Which of the crystals of space group Amm2 that contain phosphorus reaches a target volume per atom

Calculations with PBE, run in VASP, are made one candidate at a time to find which of 14 crystals of space group Amm2 that contain phosphorus reaches a volume per atom of 29.990 Å³, within 0.600 Å³. Already available for all candidates is the mean atomic mass, shown in the table.

| candidate | mean atomic mass (u) |
|---|---|
| Ba2Fe4SbP3 | 71.27 |
| Ga4BiP3 | 72.60 |
| Co2Ni4P3 | 49.51 |
| In4Sb3P | 106.94 |
| Al4As3P | 45.46 |
| MnPd3Rh3P4 | 73.35 |
| Al2GaInAsP3 | 50.79 |
| Sr4Mn3P5 | 55.85 |
| Sc2ZrRu3P3 | 64.14 |
| Al3GaAs3P | 50.80 |
| Ag5PS4I2 | 79.36 |
| Ga4SbAs2P | 72.68 |
| In4SbAsP2 | 89.74 |
| K2Ta2P3Cl3 | 63.94 |

Within crystals of space group Amm2 that contain phosphorus, those with a higher mean atomic mass have mostly shown a larger volume per atom in earlier results, and this guides the search.

For In4Sb3P, the first candidate, the calculated volume per atom is 33.823 Å³.

This is too high, so a crystal with a lower mean atomic mass is tried next: In4SbAsP2, whose mean atomic mass is 89.74 u. It gives 29.620 Å³.

This crystal meets the target within the tolerance, which ends the search after two runs.